Which of 12 crystals of the Cu3Au type has a density of 5.47 g/cm³, within 0.30 g/cm³? To answer this, PBE calculations in VASP were run for one candidate at a time.

For all candidates, the mean atomic mass was known beforehand:

| candidate | mean atomic mass (u) |
|---|---|
| CoGe3 | 69 |
| Al3Te | 52 |
| Ga3Mo | 76 |
| GeSe3 | 77 |
| Cd3F | 89 |
| TmH3 | 43 |
| BaAl3 | 55 |
| SnH3 | 30 |
| LaHf3 | 169 |
| SrTa3 | 158 |
| NaMo3 | 78 |
| GdRe3 | 179 |

Among crystals of the Cu3Au type, a higher mean atomic mass had mostly gone with a higher density in earlier results. The search used this as a guide, within crystals of the Cu3Au type only.

The first calculation, for GdRe3, returned 16.99 g/cm³. Since the value exceeded the target, SnH3 was chosen for its lower mean atomic mass of 30 u. Its result was 5.44 g/cm³. This was the crystal sought, and the search for 5.47 g/cm³ ended after two runs.